**Selecting from crystals that contain aluminium by density**

GAM calculations in VASP, one candidate at a time, are used to find which of 12 crystals that contain aluminium reaches a density of 4.472 g/cm³ within 0.200 g/cm³. The mean atomic mass, already known, is listed for each candidate:

\begin{tabular}{lr}
\hline
candidate & mean atomic mass (u) \\
\hline
AlCuS2 (P6\_3/mmc) & 38.66 \\
AlAgO2 (P6\_3/mmc) & 41.71 \\
Al3Ni2Pt (P4/mmm) & 65.57 \\
AlCuPd2 (I4/mmm) & 75.84 \\
AlFeO3 (R3c) & 26.16 \\
AlIn4P5 (I-4m2) & 64.11 \\
Al2NiRh (Heusler) & 53.89 \\
Al2PN (P4/mmm) & 24.74 \\
Al7Sb3As4 (R3m) & 60.99 \\
Al2CoNi (Heusler) & 42.90 \\
Sr2NbAlO6 (P4/mmm) & 39.11 \\
AlGaPN (I-4m2) & 35.42 \\
\hline
\end{tabular}

Earlier results show that crystals that contain aluminium with a higher mean atomic mass mostly have a higher density. The selection follows this trend.

1. The first candidate, Sr2NbAlO6, gives 5.272 g/cm³.
2. The result exceeds the target. Next is AlGaPN, with a lower mean atomic mass of 35.42 u, which yields 4.517 g/cm³.

This crystal is the one sought, and the search ends.